# Target ionisation energy: a search over films that contain indium

The aim is to find, among 8 films that contain indium, one with an ionisation energy of 5.7 eV (tolerance 0.1 eV). Each candidate is calculated in turn with PBE+D4 in VASP 6.6.1. All crystal structures had been relaxed with PBE before these calculations. The table lists the band gap of each candidate, taken from earlier calculations.

\begin{tabular}{lrrr}
\hline
candidate & crystal structure & film & band gap (eV) \\
\hline
GaInSbAs(11-20) & P3m1 & 6.6 Å & 0.75 \\
In2SbP(11-20) & – & 9 Å, Sb at the surface & 0.85 \\
Al2Ga2InSb5(11-20) & R3m & 8.9 Å & 0.75 \\
InHO2(100) & Pmn2\_1 & 6.7 Å & 1.58 \\
In4BiSbP2(11-20) & – & 9 Å, Bi at the surface & 0.80 \\
AlGaIn2N4(010) & Cm & 8.4 Å & 0.79 \\
In2Se3(100) & Imm2 & 6.2 Å & 1.41 \\
In2TeC(11-20) & R3m & 4.0 Å & 1.05 \\
\hline
\end{tabular}

Following earlier results for films that contain indium, in which a larger band gap mostly came with a higher ionisation energy, the choice is made accordingly.

The search begins with Al2Ga2InSb5(11-20), at 4.7 eV. Since the value is too low, we pick In2TeC(11-20) with its larger band gap (1.05 eV) and obtain 5.0 eV. Below the target, hence In2Se3(100) next, whose band gap of 1.41 eV is larger. Result: 5.7 eV. That is within tolerance. This crystal is the one looked for, and the search ends.